Task: find the strain along [0001] under uniaxial stress at which the minimum direct gap of Al2AsP (P3m1) reaches 2.62 eV, within 0.02 eV. Calculations use HSE06@PBE in GPAW. Before these calculations, the structures were relaxed with PBEsol. Results can be obtained only for -3, -2, -1 and 0 %.

Start at 0 %. Result: 2.70 eV.
Too high on the first run, which used an end setting. The remaining settings all lie on one side. Next: −2 %. Result: 2.55 eV.
The last two points, joined by a straight line, hit the target near −1.1 %. Next run: −1 %. Result: 2.62 eV.
That meets the target of 2.62 eV within the tolerance. No further runs are needed.